The question here is at which biaxial strain in the (001) plane the volume per atom of Ga2In6Te3Se5 (Pm) reaches 31.1 Å³, to within 0.1 Å³. We answer it with r2SCAN+D3(BJ) calculations in VASP. Only the settings -2, -1, 0, +1 and +2 % are available for runs.

The first run, at 0 %, gives 30.7 Å³. As stretching a crystal usually gives it more volume, and the result so far is too low, +1 % is tried next. It yields 31.1 Å³. The result lies within the tolerance, which ends the search after two runs.